## Finding a crystal with a chosen work function among films that contain copper

This section searches 15 films that contain copper for one with a work function of 4.486 eV. A deviation of 0.060 eV is allowed. Each candidate is calculated separately with PBEsol in GPAW 26.7.0. For each candidate, the mean nearest-neighbour distance is already known from earlier work. The table shows these values.

```
candidate        crystal structure    film  mean nearest-neighbour distance (Å)
AlCu3(100)                    Pmmn   4.2 Å                                2.560
Al3Cu(10-10)                 P-3m1   9.6 Å                                2.552
Co2Cu(10-10)                 P-3m1   8.5 Å                                2.386
YCuAs2(100)                 P4/nmm   3.9 Å                                2.543
CuPdSn2(010)                  Pnnm   3.5 Å                                2.580
Cu3Au(111)              Cu3Au type   6.4 Å                                2.586
ZrCuSi2(100)                P4/nmm   5.5 Å                                2.476
LaCu2Ge2(100)               I4/mmm   4.2 Å                                2.529
ScCu(010)                     Cmcm  19.8 Å                                2.646
AlNiCu(11-20)                 P3m1   6.6 Å                                2.391
Al2Cu(101)                  I4/mcm   7.5 Å                                2.496
Cu6Ag(001)                    C2/m  11.5 Å                                2.497
Mg2Cu2SnSb(100)             Pmn2_1   8.7 Å                                2.612
CuP2(001)                   P2_1/c   6.9 Å                                2.204
SrGaCu2(11-20)                R-3m   6.3 Å                                2.587
```

We use a trend to guide the search. For films that contain copper, earlier results link a larger mean nearest-neighbour distance to a smaller work function in most cases.

1. For the first run, I chose CuP2(001). Its calculated work function is 5.270 eV.
2. Since the value is too high, the search moves to a larger mean nearest-neighbour distance. The next candidate is AlNiCu(11-20), with 2.391 Å. It gives 4.500 eV.

The result lies within the tolerance. This crystal is the answer, found after two runs.